**Finding the pressure at which Al2GaInN4 (P4/mmm) reaches a target density**

To determine at which pressure the density of Al2GaInN4 (P4/mmm) comes to 6.44 g/cm³ (within 0.01 g/cm³), we performed a series of PET-MAD-S 1.6 calculations with UPET. Runs can be carried out only at 0, 2, 4 and 8 GPa, with no intermediate settings.

Starting at 0 GPa, we obtain 6.25 g/cm³.
With the current value too low, the choice of the next setting follows from the fact that pressure raises the density. Accordingly, 4 GPa is calculated next and yields 6.35 g/cm³.
From a straight line through the last two points, the target should lie at roughly 7.6 GPa. The run at 8 GPa, the nearest setting available, yields 6.45 g/cm³.
This agrees with the target of 6.44 g/cm³ within the tolerance, and the search therefore ends here.